## Setting the density of HfTiN2 (P-6m2) through the biaxial strain in the (11-20) plane

At which biaxial strain in the (11-20) plane does the density of HfTiN2 (P-6m2) reach 10.246 g/cm³, within 0.020 g/cm³? Answered by MACE-MPA-0 calculations in MACE 0.3.16. Choice of setting is restricted to -3, -2, -1 and 0 %.

Run 1, at 0 %, gives 9.948 g/cm³. Stretching a crystal usually lowers its density. With the value too low, this points to -2 %, which gives 10.236 g/cm³. This lies within tolerance. No further runs are needed.